For SiGeSnN4 (Pm), we search for the biaxial strain in the (100) plane that brings the volume per atom to 12.52 Å³, allowing a deviation of 0.03 Å³. All runs use PET-OMAD-S+D3(BJ) in UPET. Only the following settings are available for runs: -3.6, -2.4, -1.2 and 0 %.

Starting at 0 %, we find 12.71 Å³. At this stage the value is too high. Physics helps with the next step: stretching a crystal usually gives it more volume. We therefore choose -1.2 %, which gives 12.54 Å³. Since this is within the tolerance, the search is finished after two runs.